Question: at which biaxial strain in the (001) plane does the density of MoSiGe (I4mm) reach 7.52 g/cm³, within 0.02 g/cm³? Calculations with PBEsol in CP2K are used to answer it. Only the settings 0, +1, +2 and +3 % are accessible to the calculations.

Run 1 is made at 0 %. Result: 7.58 g/cm³. The current value is too high. Since stretching a crystal usually lowers its density, the next run moves to +2 %, which gives 7.35 g/cm³. The results at 0 % and +2 % bracket the target. The next run, at +1 %, gives 7.47 g/cm³. No available setting meets the target. The neighbouring settings 0 % and +1 % give results on either side of 7.52 g/cm³, both outside the tolerance. Closest is +1 %, with 7.47 g/cm³. Linear interpolation between the two places the target at about +0.5 %.